Target Young's modulus in crystals of space group P4/mmm that contain bismuth: a candidate search

The search is for a crystal among 10 crystals of space group P4/mmm that contain bismuth whose Young's modulus is 63.62 GPa within 3.00 GPa. Calculations with PET-OMAD-S in UPET are done for one candidate at a time. Values of volume per atom known from earlier calculations are listed below for each candidate:

```
candidate   volume per atom (Å³)
BaSrBi6                    31.65
Ba2CaBiN                   29.93
Li2MgBi                    20.50
CaSnBi2                    28.48
Ti2TaBi                    18.56
CaMg2BiN                   18.91
GaAuBi2                    23.85
NaYBi6                     29.12
BiSe3                      24.92
Rb2AgBiBr6                 35.94
```

Previous results on crystals of space group P4/mmm that contain bismuth were used as a guide. For these, a larger volume per atom has mostly been accompanied by a lower Young's modulus.

1. A first calculation for CaSnBi2 yields 37.92 GPa.
2. As the result is below the target, GaAuBi2 was chosen next for its smaller volume per atom (23.85 Å³). This gives 23.59 GPa.
3. With GaAuBi2, the value moved away from the target, which the rule of thumb did not predict. Volume per atom therefore does not account for everything, and more candidates are tried. As the result is below the target, Ti2TaBi was chosen next for its smaller volume per atom (18.56 Å³). This gives 106.43 GPa.
4. From a straight line through the two most recent results, a volume per atom of about 21.29 Å³ is expected to meet the target. Li2MgBi, with 20.50 Å³, is nearest among those left and yields 64.72 GPa.

This crystal meets the tolerance and is the one that was looked for.